Using PBEsol in VASP, I vary the biaxial strain in the (010) plane until the band gap of Al3GaCd2S8 (C2) is 2.25 eV to within 0.02 eV. The settings open to me are 0, +1.5, +3 and +4.5 %, and nothing else.

At 0 % the result is 2.59 eV. My starting point was already at the end of the range, and the result there was too high. That leaves only one direction to go, so the next run was +3 %, which gave 2.39 eV. The linear estimate from the last two runs is about +5.1 %. I used +4.5 %, the closest setting, and got 2.25 eV. Good enough: the result is within tolerance, and I made three runs in total.

Below is each run I described above, listed in the order of running.

| strain (%) | band gap (eV) |
|---|---|
| 0 | 2.59 |
| 3 | 2.39 |
| 4.5 | 2.25 |